**Search for the pressure that yields a target basal-plane phonon-limited electron mobility at 300 K in ZnO (wurtzite)**

A target basal-plane phonon-limited electron mobility at 300 K of 283 cm²/(V s) for ZnO (wurtzite), within 5 cm²/(V s), is approached by varying the pressure, with each run computed using PBEsol in Quantum ESPRESSO. Mobilities combine HSE06 bands (VASP) with GGA electron–phonon couplings (Quantum ESPRESSO). Only the settings 0, 4, 8 and 12 GPa were accessible to the calculations.

An initial run at 0 GPa yields 342 cm²/(V s).
The value from the first run at an extreme setting was found to be too high, which left settings on one side only. 8 GPa was taken next and gave 280 cm²/(V s).
With this value, the target of 283 cm²/(V s) is reached within the tolerance after two runs, and the search was stopped.